### Reaching a chosen volume per atom in Si2C (Pm) by adjusting the share of C replaced by Ge

The target is a volume per atom of 15.3 Å³ (within 0.4 Å³) for Si2C (Pm). Calculations with PET-MAD-S 1.6 in UPET 0.3.1 locate the required share of C replaced by Ge. The accessible settings are limited to 0, 25, 50, 75 and 100 %.

We start at 0 % and obtain 13.2 Å³. With the first run at an extreme setting falling short of the target, the search continues only toward the remaining side. At 50 %, the value is 16.5 Å³. A straight line through the last two runs reaches the target near 32 %. The nearest available setting, 25 %, gives 15.2 Å³. This value is within the tolerance, and the search stops here after three runs.